The aim is to find the pressure at which Ba2Au3Sb3O8 (R32) has a density of 8.57 g/cm³, to within 0.03 g/cm³. Calculations were performed with MACE-MPA-0 using MACE. The search is restricted to the computed settings, namely 0, 2.5, 5 and 7.5 GPa.

The search begins at 0 GPa, where the result is 8.33 g/cm³. As pressure raises the density, and the value obtained so far was too low, the search continued with 2.5 GPa. The result was 8.55 g/cm³. This value lies within the tolerance of the target, and the search stops after two runs.